Search over thickness of a film with (10-10) faces for a chosen band gap of CdS (wurtzite)

This section looks for the thickness of a film with (10-10) faces that gives CdS (wurtzite) a band gap of 2.70 eV, within 0.05 eV. All runs use GLLB-SC in GPAW. A prior relaxation with PBEsol provided the structures for these calculations. Calculations are available only at 3.6, 7.2, 10.7 and 14.3 Å.

Run 1 is at 7.2 Å and gives 3.07 eV. The target is lower than this. To learn which way to go, a second run is made at 10.7 Å. It yields 2.86 eV. The value moved toward the target but did not reach it. A run further on, at 14.3 Å, gives 2.73 eV. This value is close enough to the target. The search is complete.

The following table repeats the runs from the text. Their order matches the order in which they were made.

```
thickness (Å),band gap (eV)
7.2,3.07
10.7,2.86
14.3,2.73
```